The aim is to find the pressure at which the lattice parameter c of AlGaIn4As6 (Cm) reaches 8.263 Å, to within 0.008 Å. Calculations with r2SCAN in VASP are used for this. The available settings are limited to 0, 1, 2, 3 and 4 GPa.

First run: 8.423 Å at 0 GPa. With the result too high and given that pressure usually shortens the lattice parameters, the search moves to 2 GPa: 8.339 Å. Drawing a straight line through the last two results gives about 3.8 GPa, so the next run is at 4 GPa, the nearest setting. It gives 8.265 Å. This is within the tolerance, so the search ends.